Target: a Young's modulus of 66 GPa, within 2 GPa. Candidates: 8 crystals that contain antimony. Method: PET-OMat-S+D3(BJ) in UPET 0.3.1, one candidate per run. Earlier calculations give the mean nearest-neighbour distance of each candidate:

| candidate | structure | mean nearest-neighbour distance (Å) |
|---|---|---|
| Bi2SbAsTe3Se3 | Pm | 2.8880 |
| TaNb2Sb3 | Cm | 2.7746 |
| GaIn2SbAs2 | Cm | 2.5685 |
| AlIn3Sb3As | R3m | 2.6411 |
| Cs5Sr2BiSb2 | I4mm | 3.7217 |
| InBSbP | P3m1 | 2.1914 |
| AlIn3SbAsP2 | Pm | 2.5311 |
| BiSbTe3 | Cm | 3.0419 |

Among crystals that contain antimony, those with a larger mean nearest-neighbour distance mostly have a lower Young's modulus, according to earlier results. The search uses this trend.

A first calculation, for InBSbP, gives 104 GPa.

Since the value is too high, we try GaIn2SbAs2. Its mean nearest-neighbour distance of 2.5685 Å is larger. The result is 66 GPa.

This is the crystal sought. In total, two runs were made.